Using WC in FLEUR MaX-R8.1, I searched for the strain along [0001] under uniaxial stress at which Al2O3 (R-3c) has a minimum direct gap of 5.62 eV, with a tolerance of 0.01 eV. All structures had first been relaxed with PBE, and these relaxed structures were then used for the calculations. The calculations were limited to the settings 0, +0.8, +1.6 and +2.4 %. Any answer therefore refers to one of these values rather than to a point in between.

I started at +2.4 %, which gives 5.45 eV. The first run used the setting at one end of the available range, and the value it gave was too low. This meant that only the settings on one side of it were left to try, so the next run used +1.6 %, which gave 5.54 eV. A linear estimate based on the last two runs gives about +0.89 %. The nearest available setting is +0.8 %, and there the result is 5.62 eV. This is close enough to 5.62 eV to meet the tolerance, and so the search ended.